### Target density of Hf2SiC (Pmmn): scan over pressure

We searched for the pressure that brought the density of Hf2SiC (Pmmn) to 11.279 g/cm³, within 0.040 g/cm³, using r2SCAN calculations in the unnamed plane-wave code. Runs were limited to 0, 3, 6 and 12 GPa, and the answer was sought among these settings only.

The first run, at 0 GPa, gave 10.521 g/cm³. So far the value had been too low. It is established that pressure raises the density, so 6 GPa was chosen for the next run, and it gave 10.906 g/cm³. From the last two runs, a linear estimate placed the target near 11.8 GPa. We used the closest available setting, 12 GPa, and obtained 11.256 g/cm³. This met the requirement, and no further runs were made.

The table below lists all runs described above, in the order in which they were made.

\begin{tabular}{lr}
\hline
pressure (GPa) & density (g/cm³) \\
\hline
0 & 10.521 \\
6 & 10.906 \\
12 & 11.256 \\
\hline
\end{tabular}